## Finding the biaxial strain in the (001) plane at which GaAlN2 (P-4m2) reaches a chosen phonon-limited hole mobility at 300 K normal to the strained plane

For GaAlN2 (P-4m2), the question is what biaxial strain in the (001) plane gives a phonon-limited hole mobility at 300 K normal to the strained plane of 46 cm²/(V s), within 1 cm²/(V s). Runs at different settings were calculated in Quantum ESPRESSO with PBEsol. For the mobility, the bands were fitted to HSE06 in VASP, and the electron–phonon couplings come from a GGA in Quantum ESPRESSO. Calculations can only be carried out at the following settings: 0, +0.8, +1.6 and +2.4 %.

At 0 %, the first calculation gives 55 cm²/(V s).

Since the first result was too high and it came from the setting at the very end of the range, the search had to move in the only direction left. This led to +1.6 %, which gave 38 cm²/(V s).

The last two results suggest, using a straight line, that the target lies at about +0.85 %. The run at +0.8 %, the nearest available setting, gives 46 cm²/(V s).

The run at +0.8 % gives 46 cm²/(V s), which is close enough to 46 cm²/(V s). This took three runs.

For reference, the runs described so far are summarised below in the order in which they were done.

| strain (%) | phonon-limited hole mobility at 300 K normal to the strained plane (cm²/(V s)) |
|---|---|
| 0 | 55 |
| 1.6 | 38 |
| 0.8 | 46 |